At which thickness of a film with (010) faces does the surface energy of TaVO5 (P2_1/m) come to 0.856 J/m², within a tolerance of 0.010 J/m²? Calculations with PET-OMat-S+D3(BJ), carried out in UPET, are used to answer this. Runs were possible at 3.7, 5.6, 7.4 and 9.3 Å only, and the discussion below is confined to these settings.

At 7.4 Å, the initial calculation yields a value of 0.729 J/m². The value lies below the target. To establish the direction of the dependence, the calculation is repeated at 9.3 Å, where the result is 0.860 J/m². The result agrees with the target of 0.856 J/m² to within the tolerance, so no further runs are required.